Among 11 crystals of space group I-42m, one with a band gap of 2.413 eV to within 0.100 eV is sought. Each candidate in turn is calculated with PBE in CP2K 2026.2.

The mean atomic mass of each candidate is already known and is listed below.

| candidate | mean atomic mass (u) |
|---|---|
| In4SbAs2P | 95 |
| LuScAl2O6 | 37 |
| ScCd2CuS4 | 58 |
| LaAl2BiO6 | 50 |
| MgZn3Se4 | 67 |
| ZrTi3O8 | 30 |
| MnCu2SnS4 | 54 |
| CrCu2SnS4 | 53 |
| LuYIn2O6 | 59 |
| Cu2ZnSnSe4 | 78 |
| CsYSn2O6 | 56 |

For crystals of space group I-42m, previous results indicate that the band gap is mostly smaller where the mean atomic mass is higher. The search uses this to select candidates.

The calculation for the first candidate, LuScAl2O6, yields 3.014 eV.

The result is too high. The next candidate therefore has a higher mean atomic mass: LaAl2BiO6, at 50 u, which gives 2.363 eV.

The result agrees with 2.413 eV within the tolerance, which identifies this crystal as the one sought.